### Finding the thickness of a film with (001) faces at which MgO (rock salt) reaches a target minimum direct gap

This section asks which thickness of a film with (001) faces gives MgO (rock salt) a minimum direct gap of 3.57 eV, within 0.01 eV, and answers it with vdW-DF calculations in SIESTA. Calculations can be done at 4.3, 6.4, 8.5 and 10.6 Å and at no other setting.

At 10.6 Å, the first run gives 3.72 eV.
A value that is too high at the outermost setting leaves a single direction open. The search therefore continues with 6.4 Å and obtains 3.57 eV.
With this value the target of 3.57 eV is met, and no further run is needed.